### Finding the pressure that gives CdS (zinc blende) a target density

This search looks for the pressure at which CdS (zinc blende) reaches a density of 5.16 g/cm³, within 0.06 g/cm³. I ran the calculations with PBEsol in the unnamed plane-wave code. The available settings are limited to -2, -1, 0, 0.9, 2.1, 4.5, 9, 15, 22.5 and 30 GPa, and I have no runs at any other value.

The first run, at 0 GPa, gave 4.86 g/cm³. At this point the result is too low. I know that pressure raises the density, so the next setting to try is 0.9 GPa. It gave 4.93 g/cm³.

A straight line through the last two runs reaches the target at about 3.86 GPa. The nearest available setting is 4.5 GPa, which gave 5.17 g/cm³. The result lies within the tolerance of the target, so no further runs are needed.